## Biaxial strain in the (111) plane needed for a given minimum optical phonon frequency in C (diamond)

The question here is at which biaxial strain in the (111) plane the minimum optical phonon frequency of C (diamond) reaches 1240.64 cm⁻¹, within 3.00 cm⁻¹. It is answered with PBE calculations in Quantum ESPRESSO. Calculations for this entry are available only at -1.5, -0.75, +0.75 and +1.5 %.

At -0.75 %, the starting point, the calculation yields 1294.98 cm⁻¹. That is above the target, but one run alone does not reveal the direction to take. A second run at +0.75 % yields 1265.97 cm⁻¹.

Taking a straight line through the previous two runs, the target falls at about +2.06 %, and the closest setting that can be used, +1.5 %, produces 1240.82 cm⁻¹. This meets the target of 1240.64 cm⁻¹ within the tolerance, and the search is complete.

For reference, every run mentioned so far appears below, in the sequence in which it was performed.

```
strain (%),min. optical phonon at Γ (cm⁻¹)
-0.75,1294.98
0.75,1265.97
1.5,1240.82
```